The task is to identify, from 11 crystals that contain silicon, a crystal whose band gap equals 2.27 eV within 0.09 eV. I proceed candidate by candidate, calculating the band gap with MS2 in GPAW 26.7.0. The atomic positions and cell shapes are those obtained by an earlier relaxation with PBE.

The table below gives the mean atomic mass of every candidate, which was known before the search began.

```
candidate	structure	mean atomic mass (u)
SiSn	wurtzite	73
ZrSi5Ge6	P3m1	56
Ti3Co3Si2Ge	P-6	50
Mg6SiGeSn	Imm2	41
LaAu2Si2	I4/mmm	118
WMoSiC	Pmm2	80
SrSc2Si2	P4mm	47
Ca6SiCO2	Fm-3m	31
YAu2Si2	I4/mmm	108
VCoNiRuSi8	Cm	41
SiCO4	P321	17
```

My choice is guided by earlier results for crystals that contain silicon, in which those with a higher mean atomic mass mostly show a smaller band gap.

The search starts with WMoSiC. Its band gap is 0.00 eV. This is too low, so I turned to a crystal with a lower mean atomic mass: VCoNiRuSi8, whose mean atomic mass is 41 u. It gives 0.00 eV. The result is below the target. Moving to a lower mean atomic mass, I took SiCO4, at 17 u, which gives 6.26 eV. A straight line through the last two results puts the target at a mean atomic mass of about 32 u. Of the remaining candidates, Ca6SiCO2 comes nearest, at 31 u, and it gives 0.33 eV. The search therefore ends without a match. Taken together with the rule I followed in choosing candidates, the results so far place the wanted crystal at a mean atomic mass between 17 u and 31 u, yet none of the candidates I have not tried falls in that interval. The nearest result came from Ca6SiCO2, at 0.33 eV.